For Sc5Ga2N7 (R-3m), the task is to find the biaxial strain in the (0001) plane at which the volume per atom equals 10.834 Å³ to within 0.010 Å³. The runs below are PET-OMat-S+D3(BJ) calculations done in UPET. Keep in mind that the settings are fixed in advance. Only 0, +0.5, +1 and +1.5 % can be used.

At +1 %, the first run gives a value of 10.912 Å³.
To correct a value that is too high, we use the fact that stretching a crystal usually gives it more volume. This leads to +0.5 %, and the run gives 10.830 Å³.
Since this is close enough to 10.834 Å³, the search is complete.